Which biaxial strain in the (001) plane gives TiSnS4 (Imma) a volume per atom of 21.29 Å³, within 0.06 Å³? Runs with PBE in VASP settle it. You can run the calculation at -4.5, -3, -1.5 and 0 %, but at no other setting.

A first calculation at -1.5 % yields 22.07 Å³. The current result is too high. Because stretching a crystal usually gives it more volume, the step goes to -4.5 %. It gives 21.28 Å³. The result is close enough to 21.29 Å³, and the search ends here.